Calculations with PET-MAD-S 1.6+D3(BJ), performed in UPET 0.3.1, are used to locate the strain along [0001] under uniaxial stress at which YSc2InN4 (R-3m) has a mean nearest-neighbour distance of 2.281 Å, within 0.001 Å. Within this study, a crystal can be computed at -3.6, -2.4, -1.2 and 0 % only.

The search begins at −3.6 %, where the result is 2.272 Å. It is well established that stretching a crystal usually moves its atoms apart. As the current result was too low, the setting −2.4 % was the sensible next choice, and it returned 2.276 Å.

The two latest results, joined by a straight line, suggest about −0.9 %. At −1.2 %, the closest available value, the calculation gives 2.281 Å. The result falls within the tolerance, which concludes the search.